At which strain along [001] under uniaxial stress does Cd3HgSeS3 (Pm) have a mean nearest-neighbour distance of 2.590 Å? A deviation of up to 0.001 Å is accepted. The search uses SevenNet-l3i5 calculations run in SevenNet. The set of accessible settings is limited to -1.5, 0, +1.5 and +3 %.

The first run is made at 0 %. It gives 2.594 Å. The last result was too high. It follows from physics that stretching a crystal usually moves its atoms apart. The search accordingly proceeds to -1.5 %. The run gives 2.590 Å. This matches the target of 2.590 Å closely enough. The search ends.